To find which of 11 crystals that contain indium has an elastic constant C44 of 90 GPa, within 4 GPa, we run PET-OMAD-S calculations in UPET 0.3.1 on one candidate at a time.

Here is the mean nearest-neighbour distance of each candidate, as found in earlier calculations.

| candidate | structure | mean nearest-neighbour distance (Å) |
|---|---|---|
| AlIn6Sb7 | I-4m2 | 2.79 |
| AlIn2As3 | P3m1 | 2.54 |
| AlIn2Sb3 | I-4m2 | 2.75 |
| AlInB2N4 | P3m1 | 1.69 |
| AlInP2 | P-4m2 | 2.42 |
| In6Sb5P | P-3m1 | 2.94 |
| AlInO3 | R3c | 1.93 |
| YAlIn2N4 | I4/mmm | 2.14 |
| InP | rock salt | 2.73 |
| Ti3InN4 | Pm-3m | 2.17 |
| Ga2In3As3P2 | R3m | 2.49 |

For crystals that contain indium, earlier results suggest that the elastic constant C44 is mostly lower when the mean nearest-neighbour distance is larger. We let this guide the search.

Candidate one is AlIn2As3, and its elastic constant C44 is 24 GPa. Since the value is too low, the next candidate has a smaller mean nearest-neighbour distance: AlInO3 with 1.93 Å, giving 89 GPa. So this is the crystal we wanted, found after two runs.